Goal: find one of 10 crystals of space group R-3m that contain iodine with a mean nearest-neighbour distance of 3.0824 Å, within 0.0200 Å. Candidates are calculated one by one with LDA in CP2K 2026.2.

Candidates and their known mean atomic mass:

| candidate | mean atomic mass (u) |
|---|---|
| Ca2PI | 60 |
| CdPbI4 | 138 |
| HgPbI4 | 153 |
| NiI2 | 104 |
| Ca2AsI | 70 |
| MnPbI4 | 128 |
| GeBi2I2 | 149 |
| Ca2SbI | 82 |
| ZnPbI4 | 130 |
| Ca2IN | 55 |

Among crystals of space group R-3m that contain iodine, a higher mean atomic mass mostly goes with a larger mean nearest-neighbour distance. Earlier results show this, and the search uses it. The first candidate is ZnPbI4. Its mean nearest-neighbour distance comes out as 2.9975 Å. This is too low. So a crystal with a higher mean atomic mass is next: HgPbI4, with 153 u. It gives 3.0846 Å. This is the crystal the search looked for.